**The pressure at which SrSc2SnO6 (R32) reaches the wanted density**

You wanted to know what pressure brings the density of SrSc2SnO6 (R32) to 5.448 g/cm³, give or take 0.020 g/cm³. I ran rigid-ion Morse calculations in LAMMPS to find out. The calculations can only be run at 0, 4, 8 and 12 GPa.

To begin with I did a run at 8 GPa and got 5.338 g/cm³. So far the value had come out too low. As pressure raises the density, the sensible next step was 12 GPa, and that run gave 5.446 g/cm³. That falls within the tolerance, so no further runs were needed.